### Screening crystals of space group P2 that contain oxygen for a specified net spin moment per atom

The question was which of 8 crystals of space group P2 that contain oxygen has a net spin moment per atom of 0.052 μB, within 0.006 μB. The net spin moment per atom was calculated with PBEsol in SIESTA 5.4.2, for one candidate at a time. For each candidate the volume per atom was known beforehand from earlier calculations, as shown in the following table.

```
candidate   volume per atom (Å³)
HfTiV2O8                    11.6
HfTiMo2O8                   12.6
Hf2TiVO8                    12.4
Hf2TiNbO8                   13.1
HfTiVMoO8                   12.1
Hf2TiTaO8                   13.1
Hf2TiMoO8                   12.9
LaTiTaNbO8                  12.4
```

Among crystals of space group P2 that contain oxygen, earlier results indicate that the net spin moment per atom is mostly smaller where the volume per atom is larger. This served as a guide in the search.

The search was started with HfTiV2O8, which gave 0.167 μB.

Too high a result was obtained, and the next candidate, Hf2TiVO8, was picked for its larger volume per atom of 12.4 Å³. Its result is 0.083 μB.

A straight line through the last two results puts the target at a volume per atom of about 12.7 Å³. Of the candidates left, HfTiMo2O8 comes nearest (12.6 Å³), and it gave 0.307 μB.

Against the rule of thumb, HfTiMo2O8 took the result further from the target. Evidently the volume per atom is not the only thing that matters, and the search went on. To bring the result down, Hf2TiNbO8 was taken next, as its volume per atom of 13.1 Å³ is larger. It gave 0.054 μB.

This lies within the tolerance, and the search was stopped after four runs, with this crystal as the result.